### Searching among crystals of space group Pmmm for a crystal with a chosen longitudinal speed of sound

Target for this search: a longitudinal speed of sound of 5.45 km/s, within 0.09 km/s, among 12 crystals of space group Pmmm. Candidates are calculated in turn with PET-OMAD-S in UPET 0.3.1. For all candidates the mean atomic mass is known in advance, as the table shows.

| candidate | mean atomic mass (u) |
|---|---|
| ZrTi3Si4 | 43 |
| Ta2SiGe | 116 |
| TiNbSiGe | 60 |
| ZrTiSiGe | 60 |
| ZrTaGe2 | 104 |
| Hf2SiGeO8 | 49 |
| HfWO4 | 71 |
| CaZn2SbN | 61 |
| ZrWSi2 | 83 |
| ZrTiSi2 | 49 |
| Sc4AlInN6 | 34 |
| ZrVPd2Si4 | 58 |

For crystals of space group Pmmm, earlier results indicate that longitudinal speed of sound mostly falls where mean atomic mass is higher. The search uses this to pick candidates.

1. The first candidate is Hf2SiGeO8, with a longitudinal speed of sound of 6.84 km/s.
2. Since the result is too high, HfWO4 is chosen next for its higher mean atomic mass of 71 u, and it gives 5.80 km/s.
3. From the last two results, a straight line points to a mean atomic mass of about 78 u. Closest to that is ZrWSi2, with 83 u, which gives 5.45 km/s.

Being within the tolerance, this crystal concludes the search.